The biaxial strain in the (010) plane is sought at which ScNbSi2 (Pmn2_1) has a strain normal to the plane of 2.1 % within 0.2 %. Each run is a PBEsol calculation in VASP 6.6.1. The choice of setting is restricted to -2.4, -1.2, +1.2 and +2.4 %.

At +1.2 %, the first result is −1.0 %.

Because a crystal that is stretched in a plane usually gets thinner across it, a value that is too low calls for a move to −2.4 %. That setting gives 2.2 %. This meets the target within the tolerance, and no further runs are needed.